### Finding the biaxial strain in the (100) plane at which Si3GeO8 (C2/m) reaches a target band gap

Target: a band gap of 4.051 eV for Si3GeO8 (C2/m), within 0.030 eV. Setting to vary: biaxial strain in the (100) plane. Each value is calculated with PBEsol in the unnamed code. Runs are possible only at -1, 0, +1 and +2 %.

Starting at 0 % gives 3.863 eV.
The result lies below the target. To see which way to move, we run at +1 %. The value there is 3.677 eV.
Draw a straight line through the last two points. It hits the target near −1.0 %. The next run is at −1 % and gives 4.064 eV.
The result lies within the tolerance, so the search is over.